This record addresses the following question: at which share of P replaced by As does the mean nearest-neighbour distance of LiZnP (half-Heusler) reach 2.5369 Å, within 0.0050 Å? The answer is determined by calculations with PBE in Quantum ESPRESSO. The search is restricted to the computed settings, namely 0, 25, 50, 75 and 100 %.

The search begins at 25 %, where the result is 2.4994 Å.

This is below the target. Since one run does not show which direction to take, a second run is made at 50 %, giving 2.5164 Å.

On a straight line through the last two results, the target lies at approximately 80 %. At 75 %, the closest available setting, the value is 2.5357 Å.

The result is close enough to 2.5369 Å, so no further runs are needed. The search took three runs.

The following table gives all runs described above, in the order in which they were made.

```
share replaced (%),mean nearest-neighbour distance (Å)
25,2.4994
50,2.5164
75,2.5357
```